## Pressure as a control of the lattice parameter c in ZnGeB4 (Pmmm)

For ZnGeB4 (Pmmm), we seek the pressure giving a lattice parameter c of 5.1919 Å, with a tolerance of 0.0040 Å, from LDA calculations carried out in CP2K 2026.2. Calculations are available only at 0, 3, 6 and 9 GPa.

The calculation at 0 GPa, the starting point, gives 5.2431 Å. It is known that pressure usually shortens the lattice parameters. As the result was too high, the search moved to 6 GPa and obtained 5.1922 Å. The result meets the target of 5.1919 Å within the tolerance, ending the search after two runs.